The target is a bulk modulus of 188.7 GPa (within 5.0 GPa) for TiB2 (P6/mmm). Calculations with PET-OMAD-S in UPET 0.3.1 locate the required share of Ti replaced by Sc. The accessible settings are limited to 0, 33.3, 66.7 and 100 %.

A first calculation at 33.3 % returns 202.7 GPa. The value exceeds the target. Since a single run gives no direction, we try 100 % next, obtaining 177.9 GPa.

Following a straight line through the latest pair of runs points to roughly 71 %. The calculation at 66.7 % returns 200.5 GPa. Although the target of 188.7 GPa falls between the results for 66.7 % and 100 %, neither neighbouring setting is within the tolerance. The nearest result, 177.9 GPa, comes from 100 %. Interpolating linearly gives an estimate of about 84 %.